We sought the share of Te replaced by S at which the mean nearest-neighbour distance of ZnCd3Te4 (P-43m) reaches 2.46 Å, within 0.01 Å, using PET-MAD-S 1.6+D3(BJ) calculations in UPET 0.3.1. Runs can be carried out only at 0, 25, 50, 75 and 100 %, with no intermediate settings.

At 50 %, the initial run returns 2.51 Å.

The result lies above the target. Because the direction of change is not yet known, a second run at 75 % was performed, which gives 2.46 Å. With this result inside the tolerance, the search stops, having taken two runs in total.